### Finding the right strain along [010] under uniaxial stress for the volume per atom of Hf3SiO8 (Immm)

Our aim was to tune the strain along [010] under uniaxial stress until the volume per atom of Hf3SiO8 (Immm) came within 0.01 Å³ of 11.44 Å³. All runs were done in SevenNet with SevenNet-0. Only the settings -1.6, -0.8, 0, +0.8 and +1.6 % were possible for the runs.

The run at 0 % comes out at 11.51 Å³.

So far the value is too high. We know that stretching a crystal usually gives it more volume, so the next step was -0.8 %, which gave 11.44 Å³. That is within the tolerance, so the search stops here.